Which of 9 crystals that contain lithium has an effective hole mass of 1.067 mₑ, within 0.060 mₑ? The effective hole mass is calculated with SCAN in VASP, one candidate at a time.

Earlier calculations give the minimum direct gap of each candidate, listed below.

```json
[
  {"candidate": "NaLi2As (Heusler)", "minimum direct gap (eV)": 2.347},
  {"candidate": "CsLiSe (P4/nmm)", "minimum direct gap (eV)": 2.797},
  {"candidate": "CsLi2Sb (Heusler)", "minimum direct gap (eV)": 1.529},
  {"candidate": "NaLiTaNbO6 (R3)", "minimum direct gap (eV)": 3.740},
  {"candidate": "NaLiO (P6_3/mmc)", "minimum direct gap (eV)": 4.010},
  {"candidate": "RbLi2Sb (Heusler)", "minimum direct gap (eV)": 1.928},
  {"candidate": "LiInO2 (I4_1/amd)", "minimum direct gap (eV)": 3.171},
  {"candidate": "Li6AsP (P-6m2)", "minimum direct gap (eV)": 2.543},
  {"candidate": "LiTaNbHO6 (R3)", "minimum direct gap (eV)": 3.652}
]
```

The search draws on a trend seen earlier for crystals that contain lithium: a larger minimum direct gap mostly comes with a larger effective hole mass.

We start with NaLiO: 1.567 mₑ. Above target, so the search moves to LiTaNbHO6, with a smaller minimum direct gap (3.652 eV), and obtains 1.676 mₑ. The result for LiTaNbHO6 moved away from the target, against the rule of thumb, so the minimum direct gap is not all that counts. The search continues. To bring the value down, CsLiSe is chosen for its smaller minimum direct gap of 2.797 eV. It yields 1.032 mₑ. This is the crystal the search was looking for.